Among 11 crystals that contain tantalum, one with a formation energy of -1.0420 eV/atom is sought. The tolerance is 0.0300 eV/atom. Candidates are calculated one after the other with PBE+D3(BJ) in VASP. Earlier calculations give the mean nearest-neighbour distance of each candidate. The table lists them.

| candidate | mean nearest-neighbour distance (Å) |
|---|---|
| TaNbTe2Se2 (Cm) | 2.65 |
| TaPtTe2Se2 (P2/m) | 2.62 |
| TaWS4 (R3m) | 2.44 |
| TaSnTeS3 (P3m1) | 2.60 |
| TaNbTe4 (P-3m1) | 2.79 |
| Ta2WS6 (Cm) | 2.43 |
| Ta2Se3S (R3m) | 2.53 |
| TaSbCl (P3m1) | 2.67 |
| TaBiTe4 (Pmn2_1) | 2.83 |
| TaBiS4 (P-6m2) | 2.61 |
| HfTaTe2Se2 (Pm) | 2.68 |

Among crystals that contain tantalum, a larger mean nearest-neighbour distance mostly goes with a higher formation energy. Earlier results show this. The choice of candidate follows from it. A first calculation for Ta2Se3S gives -0.8971 eV/atom. That is too high. The next candidate has a smaller mean nearest-neighbour distance. It is TaWS4, with a mean nearest-neighbour distance of 2.44 Å. It gives -1.0457 eV/atom. That is the crystal looked for. No further candidates are needed.